Identification of a crystal with a given volume per atom among crystals of space group P-3m1

This entry searches 10 crystals of space group P-3m1 for a volume per atom of 16.10 Å³, allowing a deviation of 0.60 Å³. Each candidate is calculated separately with PBEsol+D3(BJ) in VASP.

Known in advance for all candidates is the mean atomic mass, as listed here:

| candidate | mean atomic mass (u) |
|---|---|
| MgAl2C2 | 20.46 |
| Mg3Sb2 | 63.29 |
| MnO2 | 28.98 |
| MgZn2O3 | 33.84 |
| CrTe2 | 102.40 |
| ScTaN | 79.97 |
| Ge2Sb2Te5 | 114.09 |
| Al2O3 | 20.39 |
| La2O3 | 65.16 |
| MoS2 | 53.36 |

The choice follows a trend seen in earlier results for crystals of space group P-3m1, in which a higher mean atomic mass mostly goes with a larger volume per atom.

1. The first calculation concerns CrTe2, and the result is 24.01 Å³.
2. The value lies above the target. The search therefore turns to Mg3Sb2, whose mean atomic mass of 63.29 u is lower, and obtains 24.64 Å³.
3. The outcome for Mg3Sb2 departs from what the mean atomic mass would suggest, moving away from the target. With this in mind, the search is continued. As the result exceeds the target, the next candidate should have a lower mean atomic mass. MgAl2C2, with 20.46 u, gives 11.07 Å³.
4. The last two results, joined by a straight line, suggest a mean atomic mass of about 36.34 u. Among the candidates not yet calculated, MgZn2O3 (33.84 u) is closest. It gives 9.39 Å³.
5. Against the expected tendency, MgZn2O3 lies further from the target. Evidently the mean atomic mass does not determine the result alone. The search proceeds. As the result falls short of the target, the next candidate should have a higher mean atomic mass. MoS2, with 53.36 u, gives 15.84 Å³.

For MoS2 the result, 15.84 Å³, is within the required tolerance. The search is complete after five runs.